Finding the strain along [0001] under uniaxial stress that gives BaAlBO3F2 (P-62c) the wanted minimum direct gap

I looked for the strain along [0001] under uniaxial stress that brings the minimum direct gap of BaAlBO3F2 (P-62c) to 7.297 eV, within 0.007 eV, using r2SCAN in VASP. We can only run at -1.5, -0.75, 0, +0.75 and +1.5 %, which means the closest match among those is the best we can report.

I started at -1.5 % and got 7.427 eV. That first value was too high, and because it came from the setting at the edge of the range, there's just one direction left to try. -0.75 % came next and gave 7.396 eV. Drawing a straight line through the last two results puts the target at roughly +1.65 %. The closest available setting, +1.5 %, gives 7.295 eV. That sits within the tolerance of the target, so no further runs are needed. Total: three runs.

All of the runs mentioned so far are collected here, oldest first:

```
strain (%),minimum direct gap (eV)
-1.5,7.427
-0.75,7.396
1.5,7.295
```